At what biaxial strain in the (001) plane does In3As2P (Pmm2) have a maximum zone-centre phonon frequency without LO shift of 311.6 cm⁻¹, within 0.7 cm⁻¹? PBEsol runs in the unnamed plane-wave code are used to find out. The available settings are -2, -1, 0, +1 and +2 %, and nothing in between can be run.

At 0 %, the first result is 315.1 cm⁻¹. The value exceeds the target. To find the direction, a second run is made at +2 %. Result: 308.3 cm⁻¹. From the last two runs, a linear estimate gives roughly +1.0 %. +1 % is the nearest setting on offer, and it yields 311.7 cm⁻¹. That is within the tolerance of the target, so the search ends.

All runs described above are listed below in the order they were made.

```
strain (%)  max. phonon at Γ, no LO shift (cm⁻¹)
0                                          315.1
2                                          308.3
1                                          311.7
```